Which biaxial strain in the (10-10) plane brings the minimum direct gap of InGaZnO4 (R3m) to 1.22 eV, within 0.01 eV, can be answered with optB88-vdW calculations in SIESTA, and that is what was done here. Before these calculations, all structures had been relaxed with r2SCAN. Runs are only possible at -1, -0.5, 0, +0.5 and +1 %, so the answer has to come from one of those settings.

A first calculation at -1 % comes out at 1.35 eV.

The first run used the setting at the very end of the range, and its result was too high, so the search continued with the settings on the only side left, beginning with -0.5 %. It gave 1.33 eV.

The direction was right, but the step was too small. Going further, to 0 %, yields 1.32 eV.

The change was in the right direction, though not enough of it, so the next run continues to +0.5 %. The result is 1.27 eV.

Drawing a straight line through the two most recent points puts the target near +1.00 %, so the next run is at +1 %, the closest setting available, and it yields 1.22 eV.

That falls within the tolerance, so no further runs are needed.